Finding the pressure that gives BaSrTi2O6 (Pm) a chosen mean nearest-neighbour distance

The task is to find the pressure at which BaSrTi2O6 (Pm) has a mean nearest-neighbour distance of 2.0691 Å, give or take 0.0007 Å. We use PET-MAD-S 1.6 in UPET and try one setting after another. Only 0, 1.5, 3 and 6 GPa are available as settings for the runs, and any answer must be chosen from among them.

To get started, we calculate at 0 GPa and obtain 2.0581 Å. Since the first run sat at the edge of the available settings and its value was too low, all remaining candidates lie on one side. Of these, 1.5 GPa comes next, and it gives 2.0623 Å. If we draw a straight line through the two most recent results, it meets the target near 3.9 GPa. We therefore run at 3 GPa, the closest available setting, and get 2.0694 Å. This is close enough to 2.0691 Å to count as a match, so no further runs are needed. In total we made three runs.